Tuning the lattice parameter a of Co2NiGe6 (P-3m1) by pressure

For Co2NiGe6 (P-3m1), we seek the pressure at which the lattice parameter a equals 3.8914 Å within 0.0050 Å, using LDA calculations in VASP. For reference, the available settings are 0, 3, 6, 9 and 12 GPa, and no others.

At 0 GPa, the first calculation yields 3.9449 Å. It is known that pressure usually shortens the lattice parameters. With the current value too high, the next setting to try is 6 GPa, which yields 3.8939 Å. The result meets the target within the tolerance, which ends the search after two runs.